The question is at which biaxial strain in the (001) plane the band gap of Ga2InAs2P (Imm2) reaches 1.18 eV, within 0.01 eV. Calculations with HSE06@PBE in GPAW answer it. Each crystal structure was first relaxed with PBEsol. The present values were calculated afterwards. Runs are possible only at the following settings: -3, -2, -1 and 0 %.

The first run is made at -1 %. It gives 1.11 eV. The result lies below the target. The direction of change is not yet known. A second run follows at -3 %. It gives 1.18 eV. With 1.18 eV, the run at -3 % matches the target of 1.18 eV. No further runs are needed.